A target Young's modulus among crystals that contain antimony

We search among 13 crystals that contain antimony for one with a Young's modulus of 39.5 GPa within 8.0 GPa, computing one candidate at a time with PBEsol in GPAW 26.7.0.

We take the volume per atom of each candidate from earlier calculations and collect it in the table below.

```
candidate	structure	volume per atom (Å³)
Rb2Mg2SbP	P4mm	29.57
VFeSb	half-Heusler	15.65
Al3SbAs2	I-4m2	24.91
MgGeSbAs	I2_12_12_1	27.60
Al3BiSbAs	P3m1	27.86
AlIn4SbP4	I-4	25.66
LiMgSb	P6_3mc	23.57
AlGa3SbAs3	Cm	24.33
BSbO4	I-4	13.14
CaLiSb	P4/nmm	24.38
B2SbAs	P3m1	15.64
K2TaSbO6	Fm-3m	12.54
Al3SbAs2	P3m1	24.94
```

Among crystals that contain antimony, a larger volume per atom has mostly gone together with a lower Young's modulus in earlier results, and the search makes use of this. The first candidate is BSbO4, and its Young's modulus comes out as 54.5 GPa. The result lies above the target. We move to a larger volume per atom and choose B2SbAs (15.64 Å³), which yields 242.5 GPa. Against the rule of thumb, B2SbAs takes us further from the target, so the volume per atom alone does not decide. The search goes on. Since the result is too high, we go to a larger volume per atom: Rb2Mg2SbP, at 29.57 Å³, gives 40.5 GPa. The value meets the target of 39.5 GPa within the tolerance, so this crystal is the one we want.